Finding the biaxial strain in its plane that gives Sb4Te3Se3 (single layer) a target film height

At which biaxial strain in its plane does Sb4Te3Se3 (single layer) attain a film height of 7.718 Å, within 0.020 Å? PBE calculations in VASP address this. Within this study, simulations are restricted to -3, -1.5, 0, +1.5 and +3 %.

Starting from +1.5 %, the result is 7.483 Å. The value falls short of the target. Since a single run gives no direction, we try +3 % next, obtaining 7.368 Å.

From a straight line through the two latest results, the target lies near -1.6 %. We use -1.5 %, the closest setting, and obtain 7.716 Å. This lies within the tolerance of the target, so the search ends after three runs.